At what biaxial strain in the (0001) plane does the density of MgZnCd2O4 (P3m1) reach 5.74 g/cm³, within 0.01 g/cm³? We answer this with PBEsol calculations in GPAW 26.7.0. Only a fixed set of settings can be run: -4.5, -3, -1.5 and 0 %.

We start at 0 %. The result is 5.66 g/cm³. With the value too low, we look to what we know: stretching a crystal usually lowers its density. This points to -3 %, which gives 5.85 g/cm³.

A straight line through the last two points meets the target at roughly -1.3 %. So we try -1.5 % next. The result is 5.75 g/cm³. The search ends here, after three runs, since this result meets the target within the tolerance.